For WS2 (single layer), the biaxial strain in its plane is varied until the band gap is within 0.01 eV of 1.98 eV. The runs use WC in SIESTA 5.4.2. No runs can be made at settings other than -0.8, 0, +0.8 and +1.6 %.

At 0 %, the first calculation gives 1.95 eV. The value is too low. A single run gives no direction, so a second run follows at +0.8 %, giving 1.84 eV. The previous step went in the wrong direction, so −0.8 % is tried instead, with the result 1.98 eV. The result lies close enough to the target of 1.98 eV, so no further run is needed.

Runs described in this section are collected below in the order they were carried out.

```
strain (%)	band gap (eV)
0	1.95
0.8	1.84
-0.8	1.98
```